The task is to find the biaxial strain in the (0001) plane at which Co2Ni3Si10 (R-3m) has an in-plane stress of 4.045 GPa. A result within 0.500 GPa counts. We use PBEsol in VASP. Keep in mind that we cannot pick any setting we like. Runs exist for -1.6, -0.8, +0.8 and +1.6 % and nothing else.

Our starting point is +1.6 %. There the value is 5.056 GPa.
We are too high at the moment. Recall that more stretching needs more tensile stress. This points us to -0.8 %, which gives -2.945 GPa.
The target lies between the results at -0.8 % and +1.6 %. So we try +0.8 %, which lies between them. It gives 2.622 GPa.
None of the settings gives a result within the tolerance. The target of 4.045 GPa is bracketed by the neighbours +0.8 % and +1.6 %. Of these, +1.6 % comes closest, with 5.056 GPa. If we join the two results by a straight line, the target sits at about +1.27 %.